Biaxial strain in the (0001) plane required for a given volume per atom of NbSeS (P3m1)

The target is a volume per atom of 19.25 Å³ ± 0.04 Å³ for NbSeS (P3m1). The biaxial strain in the (0001) plane is varied, and each setting is evaluated with PBE+D3(BJ) in GPAW 26.7.0. The runs are restricted to the settings 0, +0.8, +1.6 and +2.4 %.

The first run, at +0.8 %, gave 19.49 Å³. As the result is too high and stretching a crystal usually gives it more volume, the search was moved accordingly. With 0 %, 19.24 Å³ was obtained. The target of 19.25 Å³ is thereby met within the tolerance, and the search was stopped. If exactly 19.25 Å³ is required, interpolation between the runs gives a setting of about +0.032 %.